### The biaxial strain in the (0001) plane required for a target in-plane stress in In3P2N (P3m1)

We sought the biaxial strain in the (0001) plane at which the in-plane stress of In3P2N (P3m1) reaches -2.7 GPa within 0.2 GPa, using r2SCAN calculations in VASP. Calculations are available only at the following settings: -1.6, -0.8, +0.8 and +1.6 %.

The search started at +0.8 % with a result of 1.2 GPa. Because more stretching needs more tensile stress, a value that is too high indicates on which side the target lies. The next run was therefore made at -1.6 % and yielded -2.6 GPa. This lies within the tolerance of the target value, and the search therefore stops here.